## Sheets that contain gallium: search for a crystal with the required band gap

This record covers a search among 12 sheets that contain gallium for a band gap of 1.5 eV within 0.1 eV. The band gap of each candidate was calculated individually, using PBE+D3 in VASP 6.6.1. From earlier calculations, the mean nearest-neighbour distance was available for every candidate:

| candidate | form | mean nearest-neighbour distance (Å) |
|---|---|---|
| AlGaSeS | single layer | 2.387 |
| GaInSe2 | turned 180°, Se over Se | 2.578 |
| Ga2TeS | single layer | 2.485 |
| GaCuTe2 | single layer | 2.510 |
| GaInTe2 | single layer | 2.703 |
| NaGaTe2 | single layer | 2.897 |
| GaTlTe2 | single layer | 2.729 |
| GaInS2 | turned 180°, S over S | 2.448 |
| Al5GaSe3S3 | single layer | 2.359 |
| AlGa5Se3S3 | single layer | 2.379 |
| LiGaTe2 | single layer | 2.700 |
| Ga6Te3Se2S | single layer | 2.501 |

Among sheets that contain gallium, earlier data showed mean nearest-neighbour distance and band gap mostly moving in opposite directions: a larger mean nearest-neighbour distance usually meant a smaller band gap. Candidates were picked accordingly.

A first calculation for Ga6Te3Se2S returned 1.1 eV.

To bring the value up, a smaller mean nearest-neighbour distance was needed. AlGaSeS, at 2.387 Å, was calculated and returned 1.9 eV.

A straight-line estimate through the two latest results pointed to a mean nearest-neighbour distance near 2.444 Å. Among the candidates left, GaInS2 (2.448 Å) was closest. Its result was 1.5 eV.

This crystal satisfied the criterion, and the search was closed.